This search looks for a minimum direct gap of 1.17 eV, within 0.05 eV, among 12 crystals that contain indium. Each candidate is calculated in turn, using PBE0@PBE in GPAW 26.7.0. The structures used here come from an earlier relaxation with PBE+D3(BJ).

The table lists the mean atomic mass of each candidate. These values are already known.

| candidate | mean atomic mass (u) |
|---|---|
| Ga3InSe2S2 (P3m1) | 68.3 |
| Al2Ga5InS8 (P3m1) | 48.4 |
| InTeCl (P6_3mc) | 92.6 |
| GaInSeS (Cm) | 73.9 |
| GaInS2 (P-3m1) | 62.2 |
| In4Se3S (Pm) | 91.0 |
| InAuP2O6 (C2) | 47.0 |
| GaIn3Se3S (P3m1) | 85.4 |
| InBiSe3 (R3m) | 112.1 |
| In2PI (R3m) | 96.9 |
| InTe (R3m) | 121.2 |
| InSeBr (Pnma) | 91.2 |

The choice follows a trend seen in earlier results for crystals that contain indium. When the mean atomic mass is higher, the minimum direct gap is mostly smaller. First we calculate InSeBr. The minimum direct gap is 2.65 eV. The result is above the target. Next is InBiSe3, whose mean atomic mass is higher, at 112.1 u. It gives 1.45 eV. A straight line through the last two results points to a mean atomic mass of about 117.0 u. So InTe, with 121.2 u, is next. This gives 1.17 eV. This is the crystal the search looked for.